Thickness of a film with (11-20) faces as a control on the surface energy of ScGaN2 (P3m1)

For ScGaN2 (P3m1), the question is which thickness of a film with (11-20) faces yields a surface energy of 1.418 J/m² within 0.003 J/m². Calculations with PET-OMAD-S, carried out in UPET 0.3.1, provide the answer. It should be kept in mind that the calculations were restricted to 5.1, 6.8, 8.5 and 10.2 Å.

At 8.5 Å, the initial run returns 1.411 J/m². That falls short of the target. To learn which way the value moves, a second run is made at 10.2 Å, yielding 1.385 J/m². The last step went the wrong way, so the next run is on the other side, at 6.8 Å. It gives 1.419 J/m². That result is close enough to the target, so no further runs are needed. In total the search took three runs.

Taken together, the runs described above are shown in the table that follows, in the order they were completed.

| thickness (Å) | surface energy (J/m²) |
|---|---|
| 8.5 | 1.411 |
| 10.2 | 1.385 |
| 6.8 | 1.419 |